A target volume per atom among crystals that contain yttrium

Using SCAN in VASP, we calculate the volume per atom of 10 crystals that contain yttrium one at a time until one comes to 11.4 Å³, within 0.8 Å³. The candidates and their known mean atomic masses are as follows.

```
candidate          mean atomic mass (u)
YScAlInO6 (R3)                       37
Y2Sc5AlN8 (C222)                     34
Y2AlInO6 (R3)                        42
YSe (wurtzite)                       84
LaYO3 (P3m1)                         55
LiY3Se2S3 (P-62m)                    59
YAs (rock salt)                      82
KYSn2O6 (Amm2)                       46
YAl3O6 (R3)                          27
YCo2Ge2 (I4/mmm)                     70
```

In earlier results for crystals that contain yttrium, candidates with a higher mean atomic mass have mostly had a larger volume per atom, which points the search in a useful direction. We start with YCo2Ge2, whose volume per atom comes out as 15.3 Å³. That is too high, so next we take a crystal with a lower mean atomic mass: LiY3Se2S3, whose mean atomic mass is 59 u. It gives 34.4 Å³. This is a step in the wrong direction: LiY3Se2S3 departs from the target despite the rule of thumb. So the mean atomic mass does not decide everything, and we carry on. To bring the value down, we pick YAl3O6, whose mean atomic mass of 27 u is lower. This yields 9.5 Å³. A straight line through the last two results puts the target at a mean atomic mass of about 29 u. Of the candidates left, Y2Sc5AlN8 comes nearest (34 u), and it gives 11.9 Å³. The result for Y2Sc5AlN8, 11.9 Å³, lies within the tolerance, so we stop here.